The task is to find the share of Ge replaced by C that puts the longitudinal speed of sound of Ge (diamond) at 10.981 km/s, with a tolerance of 0.900 km/s. We calculate with r2SCAN, using the unnamed code. The available settings are 0, 25, 50, 87.5 and 100 %. There are no runs at any other setting.

The first run is at 25 % and gives 6.078 km/s. 50 % next, since the result is too low and a single run shows no direction. It gives 8.292 km/s. A linear estimate from the last two runs gives about 80 %. The closest available setting is 87.5 %, and it gives 13.024 km/s. No available setting hits 10.981 km/s within the tolerance. The two neighbours 50 % and 87.5 % bracket it, and of these 87.5 % is closer, at 13.024 km/s. Linear interpolation between them puts the target at about 71 %.